The aim was to find the share of Ti replaced by Zr for which Sc4Ti3O12 (R-3) has a formation energy of -3.24 eV/atom, to a tolerance of 0.01 eV/atom. Calculations were carried out with PBE in Quantum ESPRESSO. Runs are available at 0, 33.3, 66.7 and 100 % and at no other settings.

At 66.7 %, the initial run gave a value of -3.34 eV/atom.

The result lies below the target. To establish the trend, a second point was calculated at 33.3 %, giving -3.31 eV/atom.

The value moved towards the target without reaching it. A further calculation at 0 % returned -3.25 eV/atom.

The result is within the tolerance, and no further runs were needed. In total the search took three runs.